## Finding a crystal with a given band gap among crystals of two elements

For 14 crystals of two elements, the aim was to find one with a band gap of 1.76 eV, within 0.20 eV. The band gap was obtained one candidate at a time, with HSE03 in VASP. Structural relaxation had been carried out beforehand with PBEsol.

For each candidate, the mean atomic mass, which was known beforehand, is given in the following table.

| candidate | structure | mean atomic mass (u) |
|---|---|---|
| Ge7Sn | P3m1 | 78.4 |
| Sc2O3 | R-3 | 27.6 |
| TiO2 | fluorite | 26.6 |
| GaSb | wurtzite | 95.7 |
| HgTe | rock salt | 164.1 |
| Si7Ge5 | Pmm2 | 46.6 |
| TiGe | zinc blende | 60.2 |
| AgBr | rock salt | 93.9 |
| ZnSe | rock salt | 72.2 |
| HfO2 | rutile | 70.2 |
| GaN | rock salt | 41.9 |
| KCl | rock salt | 37.3 |
| FeF2 | rutile | 31.3 |
| RuP2 | Pnnm | 54.3 |

The candidates were chosen with the help of earlier results for crystals of two elements, in which a higher mean atomic mass mostly goes together with a smaller band gap.

1. The search was started with TiGe, which gave 0.51 eV.
2. Too low, so the search moved to a lower mean atomic mass, choosing GaN at 41.9 u. It gave 1.64 eV.

This crystal is therefore the one that was looked for, and the search was ended there.